We're searching for the biaxial strain in the (0001) plane that gives Ba2TaBiO6 (R-3) a mean nearest-neighbour distance of 2.1899 Å, plus or minus 0.0020 Å, by running revTPSS in VASP 6.6.1 at several settings. The set of possible runs is limited to -2, -1, 0, +1 and +2 %.

So first we try -1 %. That gives 2.1815 Å. The value so far is too low. We know that stretching a crystal usually moves its atoms apart, so the next setting should lie on the side that corrects this. That points to +1 %, which gives 2.1998 Å. A linear estimate from the last two points puts the target near -0.1 %. So we go to 0 %, the closest available setting, and get 2.1900 Å. This result is within the tolerance, which ends the search.